The task is to determine the share of Si replaced by Hf that brings the lattice parameter c of SiO2 (P4_2/mnm) to 2.8434 Å within 0.0300 Å. All runs use PBEsol in GPAW. Calculations can be carried out for 0, 25, 50, 75 and 100 % only, and at no other setting.

Run 1 at 75 %: 3.0994 Å. Since the result exceeds the target and a single point gives no direction, a probe at 100 % follows. It returns 3.2154 Å.

From a straight line through the two latest results, the target falls at roughly 20 %. The closest available setting is 25 %. It yields 2.8582 Å. The target of 2.8434 Å is met within tolerance, and the search stops here.